## Tuning the Fermi velocity of YNbCS (R3m) by pressure

Task: find the pressure at which the Fermi velocity of YNbCS (R3m) reaches 3.24 ×10⁵ m/s, within 0.01 ×10⁵ m/s. Calculations with r2SCAN in GPAW. Runs are available only at 0, 1.5, 3 and 6 GPa.

The first calculation, at 0 GPa, gives 3.18 ×10⁵ m/s. Result of the first run is below the target. That run already sat at the limit of the range, so the search can only move one way. 3 GPa gives 3.30 ×10⁵ m/s. Estimate by straight line: 1.5 GPa. Next run at 1.5 GPa: 3.24 ×10⁵ m/s. This is within the tolerance around the target of 3.24 ×10⁵ m/s, so the search ends here after three runs.